## Adjustment of pressure to a target density in PdPbS2 (Imma)

We determine the pressure for which the density of PdPbS2 (Imma) comes to 7.347 g/cm³, within 0.050 g/cm³, by a sequence of calculations with r2SCAN in VASP. At settings other than 0, 2, 4 and 8 GPa, no runs could be done.

The calculation at 0 GPa serves as a starting point and gives 7.004 g/cm³.

The current result is too low, and pressure raises the density. This fixes the side on which the next setting is chosen. At 4 GPa the calculation gives 7.603 g/cm³.

Drawing a straight line through the two most recent results gives an estimate of about 2.3 GPa. At the nearest available setting, 2 GPa, the value is 7.323 g/cm³.

This result is close enough to the target of 7.347 g/cm³, so the search stops here, after three runs in total.